### Finding the strain along [100] under uniaxial stress that gives LaAlAu3Si (P2/m) the wanted density

The goal is a density of 10.789 g/cm³ for LaAlAu3Si (P2/m), within 0.008 g/cm³. We change the strain along [100] under uniaxial stress and calculate the density with optB88-vdW, using SIESTA. Only the settings -4.5, -3, -1.5 and 0 % can be used for the runs.

The first run is at 0 %. It gives 10.738 g/cm³. With -1.5 % we get 10.792 g/cm³. We chose this setting because the last value was too low and stretching a crystal usually lowers its density. This is within the tolerance, so the search ends.